We calculate the density of states near the Fermi level of V6GaSi (Pm-3) with PBE in GPAW at several values of the biaxial strain in the (001) plane, and stop when it reaches 1.625 states/eV per atom within 0.020 states/eV per atom. We relax the crystal structures with PBEsol before these calculations. We restrict the search to -4.5, -3, -1.5 and 0 %, since the setup allows runs at these settings only.

We begin with a run at -3 %, which gives 1.293 states/eV per atom.

We are below the target, but one result cannot show the direction. A second run at -4.5 % gives 1.125 states/eV per atom.

A straight line through the last two runs reaches the target at about 0.0 %. The nearest available setting is 0 %, and it gives 1.612 states/eV per atom.

That meets the tolerance, and the search for 1.625 states/eV per atom ends here.